The question is which of 10 crystals of two elements has a volume per atom of 23.80 Å³, within 0.50 Å³. The volume per atom is calculated with LDA in GPAW 26.7.0, one candidate at a time. The mean atomic mass of each candidate is already known and is listed below.

\begin{tabular}{lrr}
\hline
candidate & structure & mean atomic mass (u) \\
\hline
TiAs & P6\_3/mmc & 61.39 \\
TaF3 & ReO3 type & 59.49 \\
TaN & NiAs type & 97.48 \\
NbC & rock salt & 52.46 \\
CuO & zinc blende & 39.77 \\
NbB2 & P6/mmm & 38.18 \\
AlO & CsCl type & 21.49 \\
NiO & rock salt & 37.35 \\
ZnSe & P4/nmm & 72.18 \\
LaS & rock salt & 85.48 \\
\hline
\end{tabular}

Earlier results for crystals of two elements point to a rule that holds for most of them: a higher mean atomic mass goes with a larger volume per atom. The candidates were picked on that basis. ZnSe comes first. The calculation gives 20.73 Å³. That is too low, so the next candidate has a higher mean atomic mass: LaS, at 85.48 u. It gives 24.00 Å³. This crystal is the one being sought, so the search ends after two runs.